Using PBEsol in GPAW, we calculate the band gap of AlInO3 (R3) at several settings of the biaxial strain in the (0001) plane, looking for the one that gives 2.17 eV within 0.02 eV. Runs are available at 0, +0.75, +1.5 and +2.25 % and at no other settings.

We start at +2.25 % and get 2.05 eV.

The value from the first run, made at the end of the range, is too low. The remaining settings all lie on one side, so +0.75 % comes next. It yields 2.28 eV.

A linear estimate from the last two runs points to about +1.47 %. The nearest setting available is +1.5 %, and there the result is 2.17 eV.

This is within the tolerance of the target, so the search ends here after three runs.